## The Fermi velocity of InAg3 (Cu3Au type) as a function of strain along [111] under uniaxial stress

We want to find the strain along [111] under uniaxial stress at which the Fermi velocity of InAg3 (Cu3Au type) comes to 12.328 ×10⁵ m/s, to within 0.020 ×10⁵ m/s, and use LDA calculations in GPAW for this purpose. The crystal structures used here had been relaxed beforehand with r2SCAN. It is worth keeping in mind that the runs are limited to a fixed set of settings, namely 0, +1.2, +2.4 and +3.6 %.

At 0 %, the starting point, the result is 12.367 ×10⁵ m/s. Since the first run, made at the end of the range, gave a value that was too high, every setting that could lower it lies on the same side. We take +2.4 % next and find 12.173 ×10⁵ m/s.

The target is now enclosed by the runs at 0 % and +2.4 %. A run at +1.2 %, in between, gives 12.284 ×10⁵ m/s. No setting meets the tolerance. The target of 12.328 ×10⁵ m/s falls between the results for the neighbouring settings 0 % and +1.2 %, and there is no setting between these two to try. Of the two, 0 % comes closer, giving 12.367 ×10⁵ m/s. Interpolating linearly, we would expect the target near +0.6 %.

For reference, the runs described in this section are gathered below, listed in the order in which they were performed.

| strain (%) | mean Fermi velocity (×10⁵ m/s) |
|---|---|
| 0 | 12.367 |
| 2.4 | 12.173 |
| 1.2 | 12.284 |